### Matching a wanted density of states near the Fermi level within a set of crystals that contain iridium

Among 11 crystals that contain iridium, we look for one whose density of states near the Fermi level is 0.80 states/eV per atom, to within 0.03 states/eV per atom. Each candidate is calculated separately with revTPSS, using VASP 6.6.1. The crystal structures used here had been relaxed beforehand with r2SCAN.

Below, the candidates are listed with their mean atomic mass, which we know beforehand.

| candidate | structure | mean atomic mass (u) |
|---|---|---|
| CuIr | P-1 | 127.9 |
| HfIrSi | P-62m | 132.9 |
| TaCoIrRu | Pmmm | 133.3 |
| Pd2Ir3RuSi3 | Amm2 | 108.3 |
| Al6CuIr | P-6m2 | 52.2 |
| CuIr | R-3m | 127.9 |
| NiIr3Si3Ge | Pm | 99.0 |
| Al5Ni3CuIr | P4mm | 56.7 |
| Al3Cu3Ir2 | P3m1 | 82.0 |
| IrRu3 | Pmm2 | 123.9 |
| Al2CuIr | P4mm | 77.4 |

Among crystals that contain iridium, a higher mean atomic mass has mostly gone together with a higher density of states near the Fermi level in earlier results. This helps us decide which candidate to try next.

1. The first candidate is Al6CuIr, and its density of states near the Fermi level comes out as 0.33 states/eV per atom.
2. Since the value is too low, the next candidate should have a higher mean atomic mass. We take NiIr3Si3Ge, with 99.0 u, which gives 0.26 states/eV per atom.
3. Against our rule of thumb, NiIr3Si3Ge takes us away from the target. Other factors besides the mean atomic mass must matter, and we proceed with the search. We are below the target, and a crystal with a higher mean atomic mass comes next: HfIrSi, at 132.9 u. Its result is 0.45 states/eV per atom.
4. This is too low, so we turn to a crystal with a higher mean atomic mass: TaCoIrRu, whose mean atomic mass is 133.3 u. It gives 0.82 states/eV per atom.

This is close enough to the target, so we have found the crystal in question.